Of 9 crystals of space group Amm2, one is sought whose minimum direct gap is 2.7 eV, within 0.1 eV. Runs use PBEsol in Quantum ESPRESSO, one candidate after another. Crystal structures were relaxed with LDA before these calculations. The candidates, with their known mean atomic mass:

```json
[
  {"candidate": "Sr2HfPbO6", "mean atomic mass (u)": 65.7},
  {"candidate": "BaTiO3", "mean atomic mass (u)": 46.6},
  {"candidate": "YAuS2O8", "mean atomic mass (u)": 39.8},
  {"candidate": "Cs2Nb2I3Br3", "mean atomic mass (u)": 107.2},
  {"candidate": "NaLaZr2O6", "mean atomic mass (u)": 44.0},
  {"candidate": "Mg2HfPbO6", "mean atomic mass (u)": 53.0},
  {"candidate": "YCuS2O8", "mean atomic mass (u)": 28.7},
  {"candidate": "YAgS2O8", "mean atomic mass (u)": 32.4},
  {"candidate": "LiYS2O8", "mean atomic mass (u)": 24.0}
]
```

For crystals of space group Amm2, earlier results link a higher mean atomic mass with a smaller minimum direct gap in most cases. That trend steers the choice of candidate.

First candidate: LiYS2O8. It gives 5.2 eV. Above the target, so the search moves to a higher mean atomic mass. Sr2HfPbO6, with 65.7 u, gives 1.6 eV. On a linear estimate the target needs a mean atomic mass of about 53.0 u. Among the remaining candidates, Mg2HfPbO6 is closest at 53.0 u. Its result is 1.2 eV. For Mg2HfPbO6, the result moved away from the target rather than towards it. Mean atomic mass is therefore not the whole story. The search continues. Since the value is too low, YCuS2O8 is chosen for its lower mean atomic mass of 28.7 u. Its result is 2.6 eV. This is the crystal in question, and the search ends.